**Biaxial strain in the (001) plane required for a target volume per atom in NaBiS2 (I4_1/amd)**

At which biaxial strain in the (001) plane does the volume per atom of NaBiS2 (I4_1/amd) come to 23.62 Å³, within 0.06 Å³? Calculations with r2SCAN in VASP answer this. The available settings are limited to 0, +1, +2 and +3 %, and no runs are possible between or beyond them.

A first run at 0 % gives 23.28 Å³. The value so far is too low. Since stretching a crystal usually gives it more volume, the next run moves to +2 %, which gives 24.02 Å³. Drawing a straight line through the last two results gives about +0.9 % for the target. The closest setting that can be run is +1 %. It gives 23.64 Å³. The value falls within the tolerance of the target, which completes the search in three runs.

The runs discussed so far are summarized below, in the sequence in which they were performed.

```json
[
  {"strain (%)": 0, "volume per atom (Å³)": 23.28},
  {"strain (%)": 2, "volume per atom (Å³)": 24.02},
  {"strain (%)": 1, "volume per atom (Å³)": 23.64}
]
```